### Which biaxial strain in the (100) plane brings SrH4O3 (Pmc2_1) to the target strain normal to the plane?

This part looks for the biaxial strain in the (100) plane that gives SrH4O3 (Pmc2_1) a strain normal to the plane of 0.945 %, within 0.100 %. All runs use PBE+D3(BJ) in VASP. Calculations are only available at the following settings: -1.6, -0.8, +0.8 and +1.6 %.

To begin with, we calculate at -0.8 % and get 0.484 %. With the value too low at this point, the physics helps: a crystal that is stretched in a plane usually gets thinner across it. Following that, the next setting is -1.6 %, which gave 1.014 %. That falls within the tolerance, which finishes the search after two runs.